## Exercise: tuning the mean nearest-neighbour distance of Al3GaO6 (R3) through the share of Al replaced by Sc

We want the share of Al replaced by Sc at which Al3GaO6 (R3) has a mean nearest-neighbour distance of 2.0131 Å. A deviation of up to 0.0070 Å is acceptable. The calculations use PBEsol in VASP. The calculations are limited to the settings 0, 33.3, 66.7 and 100 %.

A first calculation at 66.7 % yields 1.9375 Å. That is too low. A single point does not show the trend. A run at 33.3 % gives 1.8995 Å.

The direction was wrong. We switch to the other side and try 100 %. This gives 2.0086 Å. The tolerance is met. The search took three runs.